This search looks for the biaxial strain in its plane that gives W3MoTeS7 (single layer) a film height of 3.63 Å, allowing 0.01 Å. All runs are done in VASP with PBE. For this search, runs are limited to -2.4, -1.2, 0, +1.2 and +2.4 %.

The first run, at −1.2 %, gives 3.67 Å. Too high. A second run at +1.2 % is needed to see which way the value moves. It gives 3.60 Å.

A straight line through the last two runs reaches the target at about +0.2 %. The nearest available setting is 0 %, which gives 3.63 Å. The target is met at 0 %, with 3.63 Å, after three runs.